Among 15 crystals that contain germanium, which one has a density of 3.893 g/cm³ to within 0.100 g/cm³? We calculate the density with PET-MAD-S 1.6 in UPET 0.3.1, taking one candidate at a time.

As a guide, the following table lists the known mean atomic mass of each candidate.

| candidate | structure | mean atomic mass (u) |
|---|---|---|
| SrAl3Ge3Pb2H3 | R3 | 67.0 |
| Si8Ge7C | Pm | 46.6 |
| SiGeSn2 | P3m1 | 84.5 |
| RbCdGeAs2 | P-1 | 84.1 |
| Ti2Ge | R-3m | 56.1 |
| Si3GeC6 | Cm | 22.9 |
| SrHfZn6Ge3 | P-6 | 79.7 |
| Mo2Si3Ge | P4mm | 58.1 |
| Si4Ge3Sn3 | Cm | 68.6 |
| Si7Ge9 | Cm | 53.1 |
| Si4Ge7Sn | P3m1 | 61.6 |
| GeSnO3 | cubic perovskite | 47.9 |
| GeSn14C | F-43m | 109.2 |
| CaPd2Ge2 | I4/mmm | 79.6 |
| Hf3Rh3SiGe2 | P-6 | 113.1 |

Among crystals that contain germanium, a higher mean atomic mass mostly goes with a higher density, as earlier results show. This tells us which candidates to try first.

The first candidate is Si4Ge3Sn3. Its density is 4.517 g/cm³. The result lies above the target, and we therefore turn to a crystal with a lower mean atomic mass: Si4Ge7Sn, whose mean atomic mass is 61.6 u. It gives 4.474 g/cm³. To bring the value down, the next candidate is Ti2Ge, with a lower mean atomic mass, namely 56.1 u. Its result is 5.162 g/cm³. For Ti2Ge the value has moved the wrong way, although the mean atomic mass suggested otherwise. This is a reminder that the mean atomic mass is only a rough guide, and the search continues. Since the value is too high, we choose Si8Ge7C, which has a lower mean atomic mass of 46.6 u. The calculation yields 3.882 g/cm³. The result agrees with the target within the tolerance, so the search ends with this crystal.